Which biaxial strain in the (001) plane gives Hf2TiSiO8 (I-4m2) the wanted volume per atom

Using VASP 6.6.1 with LDA, we vary the biaxial strain in the (001) plane for Hf2TiSiO8 (I-4m2) until its volume per atom comes to 11.09 Å³, within 0.02 Å³. The available runs cover -1, 0, +1 and +2 % and no other settings.

Starting from -1 %, the calculation returns 10.95 Å³. So far the result is too low. It is known that stretching a crystal usually gives it more volume. This points to +1 % as the next setting, which yields 11.25 Å³. Drawing a straight line through the last two points gives about -0.1 %. The nearest setting we can use, 0 %, yields 11.10 Å³. This is within the tolerance, so the search stops here.